We want a volume per atom of 12.705 Å³ for Ca3V2O8 (C2/m), within 0.009 Å³. The setting to change is the strain along [010] under uniaxial stress. All runs are PBEsol calculations in Quantum ESPRESSO. The choice is limited to -2.25, -1.5, -0.75 and 0 %. A run at a setting in between is not possible.

The first setting is −1.5 %. It gives 12.732 Å³. So far the result is too high. Because stretching a crystal usually gives it more volume, the next setting is −2.25 %. It gives 12.685 Å³. We end with the pair −2.25 % and −1.5 %. They are neighbours, and their results lie on either side of 12.705 Å³. Neither is within the tolerance. The closer one is −2.25 %, at 12.685 Å³. Along a straight line between the two results, the target would be reached at about −1.93 %.